Which of 14 crystals of space group F-43m has a volume per atom of 24.7 Å³, within 0.3 Å³? Candidates are calculated one at a time with r2SCAN in the unnamed code. For all candidates the mean atomic mass is known in advance. The values are:

| candidate | mean atomic mass (u) |
|---|---|
| TiAlIrRu | 92.0 |
| TaTeS | 113.5 |
| TiAlCuRh | 60.3 |
| HfTaAl4 | 77.9 |
| MgTiTlAg | 96.1 |
| KNaTaAsO6 | 41.4 |
| InCu4Pd | 79.2 |
| FeCoPd2 | 81.9 |
| AlNiWMo | 91.4 |
| MgHfTlAg | 128.8 |
| BaSrZrPdO6 | 51.9 |
| MgZrTlAg | 106.9 |
| LiMgAuSn | 86.7 |
| BaLiPrTeO6 | 50.9 |

The choice was guided by earlier results for crystals of space group F-43m, in which a higher mean atomic mass mostly comes with a larger volume per atom.

The first candidate is FeCoPd2, with a volume per atom of 13.6 Å³.

The value is under the target. Next is TaTeS, whose mean atomic mass is higher, at 113.5 u. The result is 24.8 Å³.

The result matches the target of 24.7 Å³, so this is the crystal sought. The search took two runs.